At which volume per atom does the pressure of Se (fcc) come to -0.2 GPa, within 0.3 GPa? We answer this with r2SCAN calculations in VASP. Calculations can be run at 20.444, 21.261, 22.079 and 22.897 Å³ and at no other settings.

Starting at 21.261 Å³ gives -2.7 GPa. The value so far is too low. Since a smaller volume means a higher pressure, the next run used 20.444 Å³, which gave -0.2 GPa. This is close enough to the target, and the search ends after two runs.